### Determination of the pressure that gives CaMgMn2Bi4 (Pmm2) the required mean nearest-neighbour distance

At which pressure does CaMgMn2Bi4 (Pmm2) attain a mean nearest-neighbour distance of 3.004 Å, within a tolerance of 0.005 Å? Calculations with PET-OMat-S in UPET are used to answer this. The set of admissible settings is restricted to 0, 2, 4 and 6 GPa.

The first run, at 0 GPa, gives 3.044 Å. The present value is too high. As pressure usually brings the atoms closer together, the appropriate next setting is 2 GPa. The calculation at this setting gives 3.002 Å. The result matches the target within the tolerance, and the workflow stops after two runs. The setting at which the value would equal 3.004 Å exactly is, by interpolation, about 1.90 GPa.